This memo records a search for the pressure at which Li2AgP (P6_3/mmc) has a mean nearest-neighbour distance of 2.489 Å, within 0.004 Å, using r2SCAN in VASP 6.6.1. Only the settings 0, 1.5, 3 and 4.5 GPa can be run.

The search starts at 4.5 GPa, which gives 2.443 Å. Value so far: too low. Known behaviour: pressure usually brings the atoms closer together. Next setting: 1.5 GPa, result 2.492 Å. The result meets the target of 2.489 Å within tolerance. The search ends after two runs. Interpolating between the runs places the exact value of 2.489 Å near 1.68 GPa.